At which pressure does the density of Ni7Si2Ge2 (P3m1) reach 8.25 g/cm³, within 0.02 g/cm³? This is answered by calculations with PBEsol in VASP. The setting can take only the values 0, 3, 6 and 9 GPa, and each run uses one of these.

A first calculation at 0 GPa gives 7.95 g/cm³. So far the value is too low. It is known that pressure raises the density. The search therefore moves to 6 GPa, with the result 8.18 g/cm³. A straight line through the last two points puts the target near 7.8 GPa. We run at 9 GPa, the nearest available setting, and obtain 8.29 g/cm³. No setting meets the target. The target of 8.25 g/cm³ lies between the results for 6 GPa and 9 GPa, which are neighbouring settings, but neither result is within the tolerance. The closest is 9 GPa, with 8.29 g/cm³. A straight line between the two results reaches 8.25 g/cm³ at about 7.9 GPa.